### A target Young's modulus among crystals that contain bismuth

We seek a crystal among 11 crystals that contain bismuth with a Young's modulus of 41 GPa, within 3 GPa. The Young's modulus is computed for one candidate at a time. The calculations use MACE-MPA-0 in MACE 0.3.16. Each candidate's formation energy was calculated before. The values are listed here.

| candidate | formation energy (eV/atom) |
|---|---|
| GeBiSbTe4 (C2/m) | -0.0374 |
| Al4Bi3AsO12 (R3m) | -2.2013 |
| Na2Sn5Bi (I4/mmm) | -0.1173 |
| TiAl2BiO6 (R3) | -2.5438 |
| PtBi2 (I4/mmm) | -0.1369 |
| Zn2AgBiO4 (Pmc2_1) | -0.9649 |
| SrMnPbBi (I4/mmm) | -0.1743 |
| TaBiP4O10 (Pc) | -1.8758 |
| AgAuBi2 (Immm) | 0.0522 |
| Na2SnBi5 (I4/mmm) | -0.1455 |
| YMnBi2 (I4/mmm) | -0.2814 |

For crystals that contain bismuth, formation energies and Young's moduli mostly move in opposite directions in earlier results. So a higher formation energy points to a lower Young's modulus. The choice follows this rule. Na2Sn5Bi is calculated first. Its Young's modulus is 35 GPa. The value is too low. We choose YMnBi2, whose formation energy is lower, at -0.2814 eV/atom. It returns 61 GPa. A straight line through the last two results puts the target at a formation energy of about -0.1552 eV/atom. Among those left, Na2SnBi5 comes nearest, at -0.1455 eV/atom. It gives 34 GPa. The result lies below the target. So we move to a lower formation energy. SrMnPbBi, with -0.1743 eV/atom, gives 39 GPa. This crystal is the one we were looking for. The search ends.